We look for a formation energy of −3.162 eV/atom, within 0.100 eV/atom, among 10 crystals that contain yttrium. One crystal is calculated at a time. The method is PBEsol, and the program is VASP 6.6.1.

The table below lists the mean nearest-neighbour distance of each candidate. These values come from earlier calculations.

| candidate | mean nearest-neighbour distance (Å) |
|---|---|
| Ba3Y2O5F2 (I4/mmm) | 2.37 |
| YAuSeO (R3m) | 2.38 |
| LuYIn6 (P4/mmm) | 3.20 |
| YNiRh4 (Cmmm) | 2.57 |
| LaYTi2Se6 (Fm-3m) | 2.64 |
| YAl4N5 (Immm) | 2.03 |
| YScAlN3 (P3m1) | 2.21 |
| YTi2AuO6 (Pmn2_1) | 1.94 |
| YNi3 (R-3m) | 2.52 |
| YVO4 (I4_1/a) | 1.83 |

Earlier results for crystals that contain yttrium show a trend. Those with a larger mean nearest-neighbour distance mostly have a higher formation energy. This trend guides the choice of candidates.

1. The first crystal tried is YNi3, with a formation energy of −0.408 eV/atom.
2. This lies above the target. Next is YVO4, whose mean nearest-neighbour distance is smaller, at 1.83 Å. Its result is −3.103 eV/atom.

This crystal meets the target. No further candidates were checked.